The biaxial strain in the (0001) plane at which the band gap of ZrPCl (P3m1) equals 1.595 eV, to within 0.010 eV, is found by calculations in CP2K 2026.2 with LDA. The set of settings for which results can be obtained is limited to -1.6, -0.8, 0, +0.8 and +1.6 %.

The first run, at +1.6 %, gives 1.684 eV. The first run, made at the end of the available range, gave too high a value. This leaves the settings on one side only. Of these, +0.8 % is next, and it yields 1.647 eV. A line through the last two points meets the target at about −0.32 %. The run at 0 %, the nearest setting, yields 1.601 eV. The deviation from the target 1.595 eV is within the tolerance. The search ends here.

The complete sequence of runs is given in the following table.

| strain (%) | band gap (eV) |
|---|---|
| 1.6 | 1.684 |
| 0.8 | 1.647 |
| 0 | 1.601 |